## Matching a required formation energy within a set of crystals that contain aluminium

The task: among 16 crystals that contain aluminium, find one with a formation energy of -0.77 eV/atom, give or take 0.03 eV/atom. Each candidate is calculated separately with PBEsol, using VASP 6.6.1.

We start from the volume per atom of the candidates, which earlier calculations provide:

```
candidate     structure  volume per atom (Å³)
Al5Hg             P-6m2                17.650
AlAgSiTe2Se2         C2                26.791
Al8SbAs6P          Pmm2                23.327
Li2AlRh           F-43m                13.066
Zr3Hf3AlPb          R-3                21.046
Al2B3SbN4            Cm                10.158
AlWN2             P-3m1                 9.183
TaAl5              R-3c                15.997
AlPtMo6            Pm-3                15.084
AlInO2         P6_3/mmc                11.738
Al2Cu            P4/mmm                15.858
Al4AsP3            R-3m                16.502
Ti3AlRh4          Im-3m                14.154
AlCuAgRh          F-43m                13.923
AlGa4As3N2          R3m                17.646
TiAl4W             Fdd2                18.337
```

Among crystals that contain aluminium, a larger volume per atom has mostly gone with a higher formation energy in earlier results, which tells us where to look.

As a first try we take Li2AlRh. The calculated formation energy is -0.45 eV/atom. Since the result exceeds the target, the next candidate has a smaller volume per atom. This is Al2B3SbN4 (10.158 Å³), which gives -0.58 eV/atom. That's above the target. Next is AlWN2, whose volume per atom is smaller at 9.183 Å³, and it gives -0.78 eV/atom. So this crystal is the one we were looking for.